Looking through films that contain chlorine for the electron affinity we are after

Here is the question. Which of these 13 films that contain chlorine has an electron affinity of 0.982 eV, within 0.100 eV? We calculate the electron affinity one candidate at a time, with PBE in SIESTA. First, the known values. Earlier calculations give each candidate's mean nearest-neighbour distance, as listed here.

<table>
<tr><th>candidate</th><th>crystal structure</th><th>film</th><th>mean nearest-neighbour distance (Å)</th></tr>
<tr><td>Li3Al3Cl2F10(110)</td><td>–</td><td>9 Å, Cl at the surface</td><td>1.796</td></tr>
<tr><td>InCl(001)</td><td>–</td><td>9 Å, In at the surface</td><td>2.871</td></tr>
<tr><td>CsNaCl2(11-20)</td><td>R-3m</td><td>8.9 Å</td><td>2.881</td></tr>
<tr><td>CsCl(001)</td><td>rock salt</td><td>14.2 Å</td><td>3.483</td></tr>
<tr><td>SrCl2(110)</td><td>fluorite</td><td>7.3 Å</td><td>2.986</td></tr>
<tr><td>InAuCl2(001)</td><td>–</td><td>9 Å, Au at the surface</td><td>2.471</td></tr>
<tr><td>Na5Br4Cl(100)</td><td>I4/mmm</td><td>6.3 Å</td><td>2.914</td></tr>
<tr><td>KClO3(100)</td><td>Pnma</td><td>20.7 Å</td><td>1.803</td></tr>
<tr><td>Na2BrCl(11-20)</td><td>R-3m</td><td>10.4 Å</td><td>2.823</td></tr>
<tr><td>Na2MnCl4(010)</td><td>Pbam</td><td>6.0 Å</td><td>2.571</td></tr>
<tr><td>BaCl2(010)</td><td>Pnma</td><td>9.4 Å</td><td>3.064</td></tr>
<tr><td>Cd2PCl(11-20)</td><td>P3m1</td><td>6.4 Å</td><td>2.527</td></tr>
<tr><td>InAgCl2(001)</td><td>–</td><td>9 Å, Ag at the surface</td><td>2.690</td></tr>
</table>

Earlier results give us a hint for films that contain chlorine. Those with a larger mean nearest-neighbour distance mostly have a smaller electron affinity. We let this guide the choice. We calculate CsCl(001) first and get 0.671 eV. Too low. We move to BaCl2(010), whose mean nearest-neighbour distance is smaller at 3.064 Å. That gives 1.012 eV. That result falls inside the tolerance. The search ends here with this crystal, after two runs.